The surface energy is to be calculated, candidate by candidate, for 10 films with (110) faces that contain carbon until one matches 2.02 J/m² within 0.08 J/m². All runs use PET-MAD-S 1.6 in UPET. Previous calculations provide the following values of mean nearest-neighbour distance for the candidates:

```
candidate,crystal structure,film,mean nearest-neighbour distance (Å)
TaC(110),rock salt,4.7 Å,2.185
HfTiC2(110),P4/mmm,8.9 Å,2.175
HfTi2CN2(110),I4/mmm,6.6 Å,2.097
TaNbC2(110),P4/mmm,6.7 Å,2.170
Hf3TiC4(110),P4/mmm,6.8 Å,2.209
Hf2TaNbC4(110),P4/mmm,4.6 Å,2.194
ZrC(110),rock salt,8.3 Å,2.268
CaAl2C2(110),P2/m,7.5 Å,2.051
Hf6Al2CN(110),C2/m,9.5 Å,2.312
HfTaC2(110),P4/mmm,9.1 Å,2.196
```

Among films with (110) faces that contain carbon, previous calculations indicate that those with a larger mean nearest-neighbour distance tend to have a higher surface energy. The search uses this trend.

We start with TaNbC2(110), which gives 1.55 J/m². The value is too low. Next comes Hf3TiC4(110), with a larger mean nearest-neighbour distance of 2.209 Å, giving 1.86 J/m². This is too low, so a crystal with a larger mean nearest-neighbour distance follows: ZrC(110), with 2.268 Å. It gives 3.51 J/m². The search ends without a match. The results so far and the guiding rule place the wanted crystal at a mean nearest-neighbour distance between 2.209 Å and 2.268 Å, yet no untried candidate lies in that interval. The closest result, 1.86 J/m², belongs to Hf3TiC4(110).